At what biaxial strain in the (0001) plane does the minimum direct gap of Si5PbN8 (R-3m) reach 1.759 eV within 0.030 eV? Runs with GFN1-xTB in tblite settle this. Calculations are available only at -1.5, -0.75, 0, +0.75 and +1.5 %, so the answer must be chosen from these settings.

A first calculation at 0 % yields 1.902 eV.

This is too high, and one run does not show which way to go, so a second run follows at +0.75 %. It gives 1.748 eV. This meets the target of 1.759 eV within the tolerance, and no further runs are needed.